For LiF (rock salt), the strain along [001] under uniaxial stress required to bring the band gap to 10.45 eV, within 0.01 eV, was established by a series of r2SCAN calculations with VASP 6.6.1. No runs are possible at settings other than 0, +1, +2 and +3 %.

At 0 %, a value of 10.66 eV was obtained.

The first run sat at the edge of the available settings and exceeded the target. The search therefore moved inward to +1 %, where the result was 10.60 eV.

A linear estimate from the previous two runs suggests +3.5 %. Accordingly, +3 % was chosen as the nearest available setting, yielding 10.45 eV.

This is within the tolerance, and the search was therefore ended.